The target was an effective hole mass of 0.545 mₑ, within 0.030 mₑ, and the candidates were 10 crystals of four elements. I calculated them one at a time with r2SCAN in VASP. The geometries came from an earlier relaxation with PBEsol. Earlier calculations had given the band gap for every candidate, listed below.

```
candidate    structure  band gap (eV)
YScAl2O6        P2_1/c          3.975
LuYAl2O6         P-3m1          4.444
AlCuTeS     I2_12_12_1          1.140
Sb4SeS3I4           Pm          1.476
YScAlN3           Imm2          0.976
Sc3GaInN5           Cm          1.455
La2ScInO6       P2_1/c          4.875
PtSn3Se2S6          C2          1.079
Al4GaInP6         C222          1.918
Au6AsPS6            R3          1.689
```

I relied on a trend seen in earlier results for crystals of four elements: a larger band gap mostly came with a larger effective hole mass.

The first candidate was YScAlN3, and its effective hole mass came out as 0.432 mₑ.

The result fell short, so the next pick was Sc3GaInN5, which has a larger band gap (1.455 eV). That gave 0.528 mₑ.

The result was within the tolerance, so the search among the crystals ended here after two runs.